## Locating a prescribed electron affinity within a set of films that contain sulfur

We seek a crystal with an electron affinity of 3.587 eV, within 0.060 eV, among 9 films that contain sulfur. Each candidate is calculated in turn with PBEsol, using VASP. Before these calculations, all structures had been relaxed with r2SCAN.

The band gap of every candidate is known from earlier calculations. The following table collects these values.

```
candidate,crystal structure,film,band gap (eV)
MgS2(11-20),R-3m,21.9 Å,0.98
HfTiS4(010),Pc,18.6 Å,0.65
BiS2(001),C2/m,22.0 Å,1.11
Cd3Hg2Se2S3(11-20),R3m,8.6 Å,1.10
Pb7SeS6(110),C2/m,8.3 Å,1.13
Cd3Se2S(100),I-4m2,8.6 Å,1.38
AgGaS2(110),I-42d,8.2 Å,1.74
CsCSN(100),Pnma,12.3 Å,4.19
Pb5Se2S3(010),Immm,6.1 Å,1.42
```

In films that contain sulfur, the electron affinity and the band gap have mostly varied in opposite directions in earlier results. The search relies on this tendency when choosing candidates.

The first candidate is CsCSN(100). Its electron affinity comes out as 1.377 eV.

The target lies above this value. The next crystal should have a smaller band gap, and Pb5Se2S3(010), at 1.42 eV, is chosen. Its result is 3.050 eV.

Too low a value calls for a smaller band gap. The candidate MgS2(11-20), with 0.98 eV, is calculated next and gives 4.118 eV.

Drawing a straight line through the two latest results gives a band gap of roughly 1.20 eV. Among those left, Pb7SeS6(110) lies nearest, at 1.13 eV. It yields 3.607 eV.

This crystal is therefore the one sought, and the search ends.